## The share of Si replaced by Ge that gives Co3IrSi4 (R3) a chosen lattice parameter a

At which share of Si replaced by Ge does Co3IrSi4 (R3) have a lattice parameter a of 6.363 Å, to within 0.002 Å? We address this with r2SCAN calculations in VASP 6.6.1. Runs were possible only at the settings 0, 6.25, 12.5 and 25 %.

The starting point is 6.25 %. It gives 6.353 Å. This undershoots the target. To learn which way to move, we try 12.5 %. The result is 6.363 Å. The result is within the tolerance. No further runs are needed.